**Finding a suitable density among crystals that contain titanium**

Among 11 crystals that contain titanium, we search for one whose density equals 3.5 g/cm³ to within 0.1 g/cm³. Each candidate is calculated in turn with SevenNet-l3i5 in SevenNet 0.13.0.

For every candidate, the mean atomic mass is known in advance and is given in the following table.

```
candidate    structure  mean atomic mass (u)
Ti3AlN2       P6_3/mmc                    33
ZrTiSn2O6          R3m                    47
TiW2              Fmmm                   139
HfTi3O8          P-42m                    38
HfTi2V2N5          R3m                    45
ZrHfTi2N4O2         P1                    45
TiAl3N4          P-43m                    23
TiPbSO2           Pmm2                    64
ZrTi3Se8          C222                    72
SrTiAl2O6       P4/mmm                    29
Ti2VSi6           Fmmm                    35
```

Among crystals that contain titanium, a higher mean atomic mass has mostly gone together with a higher density in earlier results, and the search makes use of this. The first candidate is Ti2VSi6, and its density comes out as 4.2 g/cm³. Being above the target, this result leads us to SrTiAl2O6, which has a lower mean atomic mass of 29 u. The calculation returns 4.7 g/cm³. The value for SrTiAl2O6 went away from the target rather than toward it. Clearly the mean atomic mass is not the whole story, and the search continues. As the value is too high, the next candidate should have a lower mean atomic mass. For TiAl3N4, with 23 u, the calculation gives 3.4 g/cm³. The search thus ends with this crystal, which matches the target of 3.5 g/cm³ within the tolerance. In total it took three runs.